For AlInO3 (cubic perovskite), the lattice parameter a depends on the pressure. This search finds the pressure that gives a lattice parameter a of 3.6716 Å, within 0.0020 Å. The calculations are done with PBEsol in GPAW 26.7.0. Runs are possible only at the following settings: 0, 2, 4, 6 and 8 GPa.

The starting setting is 0 GPa. The calculated value there is 3.6852 Å. The value so far is too high. Since pressure usually shortens the lattice parameters, the next setting is taken from the side this points to. That setting is 4 GPa. It gives 3.6612 Å. The linear estimate through the two latest points is 2.3 GPa. Rounded to an available setting, this is 2 GPa. The calculation there gives 3.6729 Å. The result matches the target of 3.6716 Å within the tolerance. No further runs are needed.

All runs from this workflow are collected in the following table. They appear in the order of execution.

```
pressure (GPa),a (Å)
0,3.6852
4,3.6612
2,3.6729
```